For YSc5In2N8 (R3m), the strain along [11-20] under uniaxial stress giving an effective hole mass of 0.453 mₑ, within 0.005 mₑ, was sought. The runs used r2SCAN in the unnamed plane-wave code. Runs were available for 0, +1.5, +3 and +4.5 %, and only for these.

The search began at 0 %, which gave 0.441 mₑ. With the first run at the end of the range and its value too low, only one direction was left to search. The run at +3 % followed and returned 0.496 mₑ.

With the target between the values at 0 % and +3 %, the setting +1.5 % was chosen from between them. It gave 0.454 mₑ. This lay close enough to 0.453 mₑ, and the search was ended after three runs.

Every run mentioned above appears in the table that follows, ordered as it was carried out.

```json
[
  {"strain (%)": 0, "hole mass (mₑ)": 0.441},
  {"strain (%)": 3, "hole mass (mₑ)": 0.496},
  {"strain (%)": 1.5, "hole mass (mₑ)": 0.454}
]
```